The target is a maximum atomic spin moment of 3.115 μB, within 0.070 μB, and the candidates are 14 films that contain chromium. Calculations with PBE in VASP are run for one of them at a time.

The table below gives the mean nearest-neighbour distance of the candidates, as found in earlier calculations.

```
candidate        crystal structure                     film  mean nearest-neighbour distance (Å)
MnCrTe2(11-20)               P-3m1                    8.4 Å                                 2.74
BaCr2As2(101)               I4/mmm                    7.8 Å                                 2.61
NbCrO4(110)                 I4_1md                    4.7 Å                                 1.87
CrMo2Sn6(0001)                   –   7 Å, Mo at the surface                                 2.83
Zn2CrTe3(010)                 Imm2                   19.8 Å                                 2.66
Li2CrO3(001)                  C2/c                    7.0 Å                                 1.81
CrW2Sn6(0001)                    –    7 Å, W at the surface                                 2.82
NbCr3C4(100)                  C2/m                    4.8 Å                                 1.89
NaCrSe2(11-20)                R-3m                    5.7 Å                                 2.59
CrFeNiO3(001)                    –  13 Å, Cr at the surface                                 2.05
Cr3Sb2As(10-10)                  –  10 Å, As at the surface                                 2.66
CrMoO4(100)                   Cmmm                    6.5 Å                                 1.87
MnCrSe2(10-10)               P-3m1                    6.6 Å                                 2.60
VCr2Te4(001)                  C2/m                   18.4 Å                                 2.70
```

Among films that contain chromium, a larger mean nearest-neighbour distance has mostly gone with a larger maximum atomic spin moment in earlier results. We use this to decide which candidate to try.

First we calculate Li2CrO3(001) and obtain 2.001 μB.

We are below the target, so we move to a larger mean nearest-neighbour distance and take MnCrSe2(10-10) (2.60 Å). The result is 3.979 μB.

The result exceeds the target. Next comes NbCr3C4(100), with a smaller mean nearest-neighbour distance of 1.89 Å, and it gives 1.342 μB.

The result falls short of the target. Next comes NaCrSe2(11-20), with a larger mean nearest-neighbour distance of 2.59 Å, and it gives 3.172 μB.

So this is the crystal in question, and no further candidates need to be checked.